The task is to find the biaxial strain in the (001) plane at which the mean nearest-neighbour distance of RhIr (P4/mmm) reaches 2.6805 Å, within 0.0040 Å. This is determined by calculations with PET-OMAD-S in UPET 0.3.1. Runs are limited to -2.25, -1.5, -0.75 and 0 %.

A first calculation at 0 % yields 2.6890 Å. Given that the present value is too high and that stretching a crystal usually moves its atoms apart, the appropriate next setting is −1.5 %. It gives 2.6482 Å. The target is bracketed by −1.5 % and 0 %. A run at −0.75 %, which lies between the two, gives 2.6684 Å. No setting satisfies the tolerance. The neighbouring settings −0.75 % and 0 % bracket the target of 2.6805 Å, and of these 0 % comes closest, with 2.6890 Å. Interpolating linearly between them places 2.6805 Å at about −0.31 %.

A complete list of the runs, in order of execution, follows.

| strain (%) | mean nearest-neighbour distance (Å) |
|---|---|
| 0 | 2.6890 |
| −1.5 | 2.6482 |
| −0.75 | 2.6684 |